## Looking among crystals of two elements for a set effective electron mass

An effective electron mass of 0.598 mₑ, to within 0.020 mₑ, is wanted from among 8 crystals of two elements. The effective electron mass is worked out in SIESTA with AM05, one crystal at a time.

The minimum direct gap of every candidate is already known from earlier calculations. The values are these.

| candidate | minimum direct gap (eV) |
|---|---|
| PbTe (rock salt) | 0.8 |
| HfO2 (rutile) | 3.8 |
| BaTe (rock salt) | 2.4 |
| WO3 (P6/mmm) | 1.2 |
| AlN (wurtzite) | 4.2 |
| CsF (rock salt) | 5.8 |
| Nb2O5 (Pmmn) | 2.8 |
| ZnSe (zinc blende) | 1.4 |

Earlier results suggest a rule for crystals of two elements. Those with a larger minimum direct gap mostly show a larger effective electron mass, and the next candidate is picked accordingly. Starting with HfO2, the result is 0.714 mₑ. Above the target, so the search moves to a smaller minimum direct gap. Nb2O5, with 2.8 eV, gives 0.592 mₑ. The crystal matches the target of 0.598 mₑ, so no further crystals need checking.